## Finding the thickness of a film with (110) faces that gives Ta (bcc) a chosen mean nearest-neighbour distance

Runs with EAM in LAMMPS are used to find the thickness of a film with (110) faces that brings the mean nearest-neighbour distance of Ta (bcc) to 2.727 Å, within 0.005 Å. Calculations are available only at 4.6, 9.3, 13.9 and 18.6 Å.

The first run, at 13.9 Å, gives 2.810 Å.
The value is too high. With one run the direction is unknown, so a second is made at 9.3 Å, giving 2.785 Å.
The last step went the right way but not far enough, so the next run is at 4.6 Å. It gives 2.724 Å.
The result is within the tolerance, and no further run is needed.